# Finding the biaxial strain in the (10-10) plane that gives MgCdSe2 (R3m) a chosen in-plane stress

Using r2SCAN in the unnamed plane-wave code, we look for the biaxial strain in the (10-10) plane that gives MgCdSe2 (R3m) an in-plane stress of 0.7 GPa, within 0.1 GPa. For this question the available settings are -1, -0.5, +0.5 and +1 %, and the answer must be drawn from among them.

We begin at -1 % and obtain -0.7 GPa. The value so far is too low. Since more stretching needs more tensile stress, the next setting lies on the side that corrects this, and it is -0.5 %. It gives -0.4 GPa. A straight line through the last two points meets the target at about +1.33 %. The nearest available setting, +1 %, yields 0.7 GPa. That is within the tolerance, and the search stops here.